The question was at which pressure the band gap of Al3BN4 (Pm) would come to 4.231 eV, with a tolerance of 0.010 eV. Calculations with revPBE in Quantum ESPRESSO 7.5 were used to answer it. The crystal structures had been relaxed beforehand with PBE. Runs were limited to 0, 2, 4, 6 and 8 GPa, and the answer was sought among these settings only.

Starting at 4 GPa, the calculation returned 4.361 eV. This came out too high, but one run alone did not show the direction, so a second run followed at 8 GPa, giving 4.468 eV.

A linear estimate from the last two runs put the target at about −0.9 GPa, so we ran at 0 GPa, the closest setting available. It gave 4.227 eV. With this result inside the tolerance, the search was complete after three runs.